### Matching a required formation energy within a set of crystals of space group Pnma that contain bromine

This record covers a search among 8 crystals of space group Pnma that contain bromine for a formation energy of -1.36 eV/atom within 0.05 eV/atom. The formation energy of each candidate was calculated individually, using PBEsol in VASP 6.6.1. Earlier calculations had given the following values of mean nearest-neighbour distance for the candidates.

| candidate | mean nearest-neighbour distance (Å) |
|---|---|
| CsSrBr3 | 3.119 |
| InNiBr3 | 2.626 |
| InSnBr3 | 2.940 |
| CsBaBr3 | 3.254 |
| CsSnBr3 | 3.028 |
| BiBrO | 2.472 |
| CsPbBr3 | 3.087 |
| MgInBr3 | 2.743 |

The choice was guided by earlier results for crystals of space group Pnma that contain bromine, among which a larger mean nearest-neighbour distance mostly went with a lower formation energy.

The search started with BiBrO, which gave -1.18 eV/atom. To bring the value down, a larger mean nearest-neighbour distance was needed. InNiBr3, at 2.626 Å, was calculated and returned -0.58 eV/atom. With InNiBr3, the value moved away from the target even though the mean nearest-neighbour distance suggested otherwise. The search continued with this in mind. With the result too high, the search moved to a larger mean nearest-neighbour distance: CsSnBr3 (3.028 Å), which gave -1.35 eV/atom. The result met the target of -1.36 eV/atom within the tolerance, so this was the crystal being sought.